## Dependence of the density of Li2BiSbS4 (Pmma) on pressure

For Li2BiSbS4 (Pmma), the pressure is varied until the density lies within 0.008 g/cm³ of 4.678 g/cm³. The density at each setting is calculated with PBE in GPAW. Runs are available only at 0, 0.5, 1 and 1.5 GPa.

Run 1 at 0 GPa: 4.662 g/cm³.

The result so far is too low. Since pressure raises the density, the next run uses 1 GPa, which gives 4.738 g/cm³.

The results at 0 GPa and 1 GPa lie on either side of the target. The run at 0.5 GPa in between gives 4.700 g/cm³.

No setting meets the target. The neighbours 0 GPa and 0.5 GPa bracket 4.678 g/cm³ without either falling within the tolerance. 0 GPa comes closest, at 4.662 g/cm³, and linear interpolation places the target near 0.21 GPa.